# Picking out a crystal with the right minimum direct gap from crystals that contain magnesium

Our goal is a crystal with a minimum direct gap of 9.122 eV, within 0.100 eV, chosen from 11 crystals that contain magnesium. The calculations use HSE06 in VASP, and we run them for one candidate at a time. The crystal structures used here were relaxed beforehand with a different method, PBE.

For each candidate, the mean atomic mass is already available. The table below lists it.

```json
[
  {"candidate": "MgSn2PbO6", "structure": "R3", "mean atomic mass (u)": 56},
  {"candidate": "MgHgS2", "structure": "R3m", "mean atomic mass (u)": 72},
  {"candidate": "MgCdPCl", "structure": "Pmm2", "mean atomic mass (u)": 51},
  {"candidate": "MgZnSe2", "structure": "Cmmm", "mean atomic mass (u)": 62},
  {"candidate": "MgF2", "structure": "P4_2/mnm", "mean atomic mass (u)": 21},
  {"candidate": "Mg2SiSnN4", "structure": "I-4", "mean atomic mass (u)": 31},
  {"candidate": "La2MgTiO6", "structure": "R-3", "mean atomic mass (u)": 45},
  {"candidate": "MgPbO2", "structure": "P4/nmm", "mean atomic mass (u)": 66},
  {"candidate": "MgZnW2O8", "structure": "P2", "mean atomic mass (u)": 49},
  {"candidate": "MgZn2Te3", "structure": "P3m1", "mean atomic mass (u)": 90},
  {"candidate": "MgHg3Ge2Se8", "structure": "C2", "mean atomic mass (u)": 100}
]
```

Earlier results for crystals that contain magnesium show that those with a higher mean atomic mass mostly have a smaller minimum direct gap. We can use this to guide our choice among the candidates.

The first candidate is MgHg3Ge2Se8. Its minimum direct gap comes out as 1.326 eV.

Too low, so next comes MgF2 with a lower mean atomic mass of 21 u, giving 9.092 eV.

We can stop here: this crystal meets the target of 9.122 eV.